## Finding the pressure at which TiH2 (fluorite) reaches a target change in volume per atom

The task is to find the pressure at which TiH2 (fluorite) has a change in volume per atom of -2.52 %, to within 0.10 %. Calculations with MACE-MPA-0, performed in MACE, provide the answer. Only the settings 1.5, 3, 4.5 and 6 GPa can be used in the calculations.

The first run, at 1.5 GPa, gives -0.90 %.

An initial value above the target, obtained at the limit of the range, left settings on only one side to try. Next was 4.5 GPa: -2.51 %.

This result lies within the tolerance of the target, and the search ends here.